### Search among films that contain iodine for a target electron affinity

Among 11 films that contain iodine, we looked for an electron affinity of 3.262 eV to within 0.200 eV, calculating one candidate at a time with r2SCAN in VASP 6.6.1. Values of mean nearest-neighbour distance for all candidates were available from earlier calculations:

| candidate | crystal structure | film | mean nearest-neighbour distance (Å) |
|---|---|---|---|
| KMgNiIO6(11-20) | P312 | 10.4 Å | 1.9525 |
| NaIO4(001) | I4_1/a | 5.9 Å | 1.8793 |
| Rb2ICl(110) | P4/mmm | 8.8 Å | 3.4720 |
| KIO3(11-20) | R3m | 12.3 Å | 2.0002 |
| InI(001) | Cmcm | 4.7 Å | 3.1581 |
| RbKIBr(110) | P4/mmm | 13.8 Å | 3.4631 |
| CaI2(001) | Pnnm | 11.4 Å | 3.0671 |
| Cu2HgI4(101) | I-42m | 10.8 Å | 2.5786 |
| Cs2ZrI6(111) | Fm-3m | 13.3 Å | 3.1394 |
| SrZrPI(11-20) | R3m | 4.0 Å | 2.7309 |
| Cs2IBr(110) | P4/mmm | 15.5 Å | 3.7761 |

Earlier results for films that contain iodine showed that those with a larger mean nearest-neighbour distance mostly have a smaller electron affinity. This guided the choice of candidates.

1. We started with Cs2ZrI6(111), which gave 3.683 eV.
2. This was too high, so a crystal with a larger mean nearest-neighbour distance came next: RbKIBr(110), whose mean nearest-neighbour distance is 3.4631 Å. It gave 1.297 eV.
3. Joining the last two results by a straight line gave a mean nearest-neighbour distance of about 3.1965 Å. We took InI(001), the nearest remaining candidate at 3.1581 Å, and got 3.237 eV.

So this was the crystal in question, found after three runs.